### Tuning the volume per atom of Mn3Ge (Pm-3n) by share of Mn replaced by Nb

The aim was to find the share of Mn replaced by Nb at which the volume per atom of Mn3Ge (Pm-3n) came to 15.701 Å³, within 0.300 Å³. The runs used PET-OMat-S in UPET. Only a fixed set of settings was available for the simulations: 0, 66.7, 83.3 and 100 %.

The initial run was made at 100 % and gave 17.289 Å³. Since the first run, at one end of the settings, had landed too high, the remaining candidates all lay on one side of it. The calculation at 66.7 % followed and returned 15.504 Å³.

With that, the target of 15.701 Å³ was met, and the search stopped. Interpolated from the runs, the setting for exactly 15.701 Å³ came out at about 70.4 %.